For NbW2 (I4/mmm), find the biaxial strain in the (001) plane at which the mean nearest-neighbour distance comes to 2.7582 Å within 0.0020 Å. Each run is a calculation with PBE in CP2K 2026.2. Only the following settings are available: -1.6, -0.8, 0, +0.8 and +1.6 %.

To begin, 0 % is tried, giving 2.7676 Å. Next step: -0.8 %, chosen because the value is too high and stretching a crystal usually moves its atoms apart. This run gives 2.7580 Å. Here the result meets the target of 2.7582 Å within the tolerance, and the search is finished.